Finding a suitable effective electron mass among crystals that contain gallium

The task is to find which of 8 crystals that contain gallium has an effective electron mass of 0.516 mₑ, within 0.020 mₑ. We shall calculate the effective electron mass with LDA in GPAW 26.7.0, taking one candidate after another. Note for beginners: the structures were not relaxed with the same method. That step was done beforehand with PBE. The table below lists the minimum direct gap of each candidate, taken from earlier calculations.

```json
[
  {"candidate": "ScGaO3 (R3c)", "minimum direct gap (eV)": 3.55},
  {"candidate": "GaAuGeSe4 (I-4)", "minimum direct gap (eV)": 0.42},
  {"candidate": "Ga8As3P5 (Pm)", "minimum direct gap (eV)": 0.76},
  {"candidate": "CaYGaO4 (I4mm)", "minimum direct gap (eV)": 4.11},
  {"candidate": "AlGa2InP4 (Pm)", "minimum direct gap (eV)": 1.10},
  {"candidate": "GaInHgTe4 (I-4)", "minimum direct gap (eV)": 0.46},
  {"candidate": "Al2Ga2InP5 (Imm2)", "minimum direct gap (eV)": 1.34},
  {"candidate": "Ga2CdTe4 (I-4)", "minimum direct gap (eV)": 0.87}
]
```

We can use earlier results for crystals that contain gallium here: those with a larger minimum direct gap mostly have a larger effective electron mass, so this guides the choice. We start with Ga2CdTe4, whose effective electron mass comes out as 0.094 mₑ. That falls short of the target, so we choose a candidate with a larger minimum direct gap, namely CaYGaO4 at 4.11 eV. The calculation gives 0.618 mₑ. A linear estimate from the last two results suggests a minimum direct gap of about 3.48 eV. Among those left, ScGaO3 is nearest at 3.55 eV. Its result is 0.473 mₑ. Here the search finishes, and it has not turned up the crystal we wanted. Based on our results and on the rule used to choose candidates, a minimum direct gap between 3.55 eV and 4.11 eV would be expected, but none of the candidates still untried has one. Of everything we computed, ScGaO3's value of 0.473 mₑ was the closest.